Here we search 11 crystals that contain beryllium for one with a maximum atomic spin moment of 3.87 μB, accepting a deviation of 0.20 μB. The calculations, made one candidate at a time, use PBE+U in VASP. Before we begin, it is helpful to see the volume per atom of each candidate. The values in the table come from earlier calculations.

```
candidate,structure,volume per atom (Å³)
GdZn12Be,Fm-3c,15.43
BeNi2O4,spinel,8.80
V2Be2GeO7,P-42_1m,10.72
CsBe3FeF9,P1,14.95
Mn5Be3Co4O16,C2,9.45
RbBe3FeF9,P1,14.28
CsCrBeF6,P2_1/m,15.96
Gd5Be2Ru3,I2_13,21.33
Eu3BePd8,P6_3/mmc,19.12
CrBe2O4,Pbam,9.43
Gd3CrBeS7,P6_3,20.47
```

It helps to know a trend seen in earlier results for crystals that contain beryllium: a larger volume per atom usually comes with a larger maximum atomic spin moment. We rely on this trend when picking candidates. For the first run we choose BeNi2O4, and obtain 1.44 μB. The result lies below the target. We therefore turn to CsBe3FeF9, which has a larger volume per atom of 14.95 Å³, and obtain 3.80 μB. Since the value lies within the tolerance, this is the crystal we set out to find. In total the search required two runs.